At which share of Si replaced by Ge does the lattice parameter a of AlCo2Si2 (P-3m1) reach 7.003 Å, to within 0.010 Å? We answer this with PET-OMat-S calculations in UPET. Only the settings 0, 25, 50, 75 and 100 % are available for runs.

The search begins with a run at 100 %, which gives 7.054 Å. Starting from an extreme setting gave a value that is too high. That leaves settings on one side only, and the next run, with 75 %, gives 7.002 Å. That is close enough to the target of 7.003 Å, and the search stops.